In this section I look for the pressure that brings the volume per atom of Ga4SeS3 (P3m1) to 22.5 Å³, within 0.1 Å³, with calculations done in GPAW at the PBE+D3(BJ) level. Only the settings 0, 1, 2 and 4 GPa were available for the runs.

The first run, at 4 GPa, gives 20.6 Å³. It is known that pressure lowers the volume per atom. As the current value was too low, this pointed towards 2 GPa, and that run returned 21.3 Å³. Because the last step was in the right direction but too small, 1 GPa was tried next, further along, and it gives 21.8 Å³. A linear estimate from the last two runs puts the target near -0.4 GPa, so I chose the nearest available setting, 0 GPa, where the result is 22.5 Å³. This meets the target of 22.5 Å³ within the tolerance, which brought the search to an end.